**Finding the biaxial strain in the (001) plane that gives ZnCr2S4 (spinel) a chosen density**

At which biaxial strain in the (001) plane does the density of ZnCr2S4 (spinel) reach 3.95 g/cm³, within 0.01 g/cm³? Calculations with PBE in GPAW answer this. The choice is limited to -2.4, -1.6, -0.8 and 0 %, since runs are possible only there.

The first run, at 0 %, gives 3.92 g/cm³. The value so far is too low. Since stretching a crystal usually lowers its density, the next setting is -0.8 %, which gives 3.95 g/cm³. That is close enough to 3.95 g/cm³. The search needed two runs in all.